## Finding the pressure that gives NaMnPO4 (Pnma) a chosen lattice parameter a

We look for the pressure that brings the lattice parameter a of NaMnPO4 (Pnma) to 10.216 Å, allowing a tolerance of 0.020 Å. The calculations use r2SCAN+rVV10 in the unnamed plane-wave code. Since calculations could be done at 0, 3, 6, 9 and 12 GPa only, the question must be answered among these values.

A first calculation at 0 GPa yields 10.451 Å. 6 GPa is the next choice: the value is too high, and pressure usually shortens the lattice parameters. It yields 10.226 Å. We have thus reached 10.216 Å within the tolerance, and the search finishes here.